The task is to pick from 10 crystals that contain tantalum the one whose formation energy comes within 0.030 eV/atom of -0.224 eV/atom. Calculations with rev-vdW-DF2 in CP2K 2026.2 are run for one candidate at a time. The mean nearest-neighbour distance of every candidate is already known from earlier calculations, and the values are collected in the following table.

| candidate | structure | mean nearest-neighbour distance (Å) |
|---|---|---|
| Ta3Ru | Fm-3m | 2.785 |
| TaNbWSi6 | Fmm2 | 2.664 |
| HfTaSnS6 | P3m1 | 2.542 |
| HfTaSe4 | P-6m2 | 2.651 |
| HfTaSnTe6 | P3m1 | 2.907 |
| Hf4Ta3C7 | C2/m | 2.253 |
| TaMoSe2S2 | P-6m2 | 2.510 |
| Ta2VCN2 | Amm2 | 2.008 |
| HfTa2C3 | I4/mmm | 2.229 |
| Hf2TaC3 | Immm | 2.266 |

To guide the choice, we use what earlier results for crystals that contain tantalum show, namely that a larger mean nearest-neighbour distance usually comes with a higher formation energy.

Beginning with Ta2VCN2, we find -1.065 eV/atom. We are below the target and therefore move to a larger mean nearest-neighbour distance. For TaNbWSi6, at 2.664 Å, we find -0.322 eV/atom. If the last two results are joined by a straight line, the target falls at a mean nearest-neighbour distance of about 2.751 Å. The remaining candidate closest to this is Ta3Ru, with 2.785 Å, and we find -0.225 eV/atom. This crystal is therefore the one we were looking for.